We look for the biaxial strain in the (001) plane that brings the volume per atom of FeNi5Pt2 (P4/mmm) to 11.908 Å³ within 0.010 Å³, calculating with PBEsol in VASP. Calculations are available only at the following settings: -1.5, -0.75, 0, +0.75 and +1.5 %.

Run 1 is made at 0 %. It gives 11.774 Å³. The present result is too low, and stretching a crystal usually gives it more volume. This points to +0.75 % as the next setting. There the value comes out at 11.843 Å³. A straight line through the last two runs reaches the target at about +1.46 %. The nearest available setting is +1.5 %, which gives 11.908 Å³. This value satisfies the tolerance, so the protocol stops at this point.